Searching crystals that contain scandium for a given band gap

Which of 11 crystals that contain scandium has a band gap of 4.17 eV, to within 0.20 eV? The band gap is calculated with RPBE in SIESTA 5.4.2, one candidate at a time. Values of volume per atom for the candidates come from earlier calculations and are given below.

```
candidate,volume per atom (Å³)
Y2ScAlN4 (P2/m),12.7
SrScCu10 (P6/mmm),15.8
Lu2Mg9Sc (P-3m1),24.7
LaYSc2O6 (R3),15.1
ScInO3 (R32),13.0
Lu2ScTl9 (P-3m1),28.1
Sc2O3 (R-3c),12.2
Sc3InN4 (P4/mmm),12.2
Y2ScInN4 (P2/m),13.9
Sc2InN3 (Immm),12.3
Na2LiSc3S6 (P2/m),19.3
```

For crystals that contain scandium, earlier results link a larger volume per atom with a smaller band gap in most cases. That trend steers the choice of candidate.

1. The first candidate is Y2ScInN4, with a band gap of 0.86 eV.
2. That is too low, so next comes a crystal with a smaller volume per atom: Sc2O3, at 12.2 Å³. It gives 4.11 eV.

The crystal matches the target of 4.17 eV, so no further crystals need checking.